The question is which of 10 crystals of space group Pm-3m that contain lead has a Debye temperature of 263 K, within 8 K. The Debye temperature is calculated with PET-OMAD-S in UPET 0.3.1, one candidate at a time. Already known for each candidate is the mean atomic mass, listed as follows.

```
candidate,mean atomic mass (u)
CaPb3S4,99
HgPb3F8,81
MgPb3S4,97
Sc3PbC,71
Mg8GePb3,74
Mg3PbS4,51
SrPb3S4,105
SnPb3Te4,156
CaPb3Se4,122
Mg8Ge3Pb,52
```

Among crystals of space group Pm-3m that contain lead, a higher mean atomic mass has mostly come with a lower Debye temperature in earlier results, which guides the selection.

First, Mg8Ge3Pb is calculated, giving 339 K. Since the result lies above the target, the next candidate should have a higher mean atomic mass. The choice is HgPb3F8 (81 u), giving 190 K. A linear estimate from the last two results places the target near a mean atomic mass of 67 u. The closest remaining candidate is Sc3PbC (71 u), which gives 436 K. The last two results, joined by a straight line, point to a mean atomic mass of about 78 u. Of the remaining crystals, Mg8GePb3, with 74 u, is closest and gives 262 K. The search ends with Mg8GePb3, whose value of 262 K meets the target, after four runs.